Question: which of 9 crystals that contain silicon has a minimum direct gap of 3.75 eV, within 0.20 eV? The minimum direct gap is calculated with HSE06@PBE in GPAW, one candidate at a time. Before these calculations, the structures were relaxed with r2SCAN.

The table gives the mean atomic mass, known for all candidates.

| candidate | structure | mean atomic mass (u) |
|---|---|---|
| SiGeO4 | I-4 | 27.45 |
| Si4GePbN8 | Pm | 36.02 |
| Si5Ge | Imm2 | 35.51 |
| SiO2 | P3_221 | 20.03 |
| SnSiO4 | P-3m1 | 35.13 |
| ZrSiO4 | F-43m | 30.55 |
| Si3GeO8 | Pmmm | 23.74 |
| SiC2 | P3m1 | 17.37 |
| SiSn | P3m1 | 73.40 |

The choice rests on earlier results for crystals that contain silicon. In these, the minimum direct gap mostly falls as the mean atomic mass rises.

First candidate: Si5Ge, giving 1.65 eV. The last result is too low. So a crystal with a lower mean atomic mass is next: SiO2, with 20.03 u. It gives 8.09 eV. A straight line through the last two results puts the target at a mean atomic mass of about 30.46 u. Of the candidates left, ZrSiO4 comes nearest, at 30.55 u. It gives 6.46 eV. The last result is too high. So a crystal with a higher mean atomic mass is next: SnSiO4, with 35.13 u. It gives 3.72 eV. This crystal matches the target 3.75 eV. The search stops after four runs.